Searching crystals that contain phosphorus for a wanted volume per atom

Here we search among 14 crystals that contain phosphorus for one with a volume per atom of 33.95 Å³, within 0.50 Å³. Each candidate is calculated in turn with PBE in Quantum ESPRESSO.

For every candidate we already know the mean atomic mass, given in the following table.

```
candidate  structure  mean atomic mass (u)
In4AsP3         Amm2                  78.4
Al7InP4N4         Cm                  30.2
Li2Zn2AsP      P-4m2                  41.8
La2ZnP2Te      P-6m2                  88.8
AlBiAsP          R3m                  85.5
Al2AsP         P-4m2                  40.0
In2AsP           R3m                  83.9
GaPO4            I-4                  27.4
MnPBr         Pca2_1                  55.3
Ba3BPO7       P6_3mc                  47.1
Al4SbAs2P         Pm                  51.3
Al2InP3       Cmc2_1                  43.6
TaVP2           Imm2                  73.5
Ca2PF           R-3m                  32.5
```

For crystals that contain phosphorus, earlier results suggest that the volume per atom is mostly larger where the mean atomic mass is higher. We let this guide the search.

In4AsP3 goes first, with a volume per atom of 27.16 Å³. To bring the result up, we choose La2ZnP2Te, whose mean atomic mass is higher at 88.8 u. The calculation gives 33.72 Å³. The value agrees with the target within the tolerance, and the search is complete after two runs.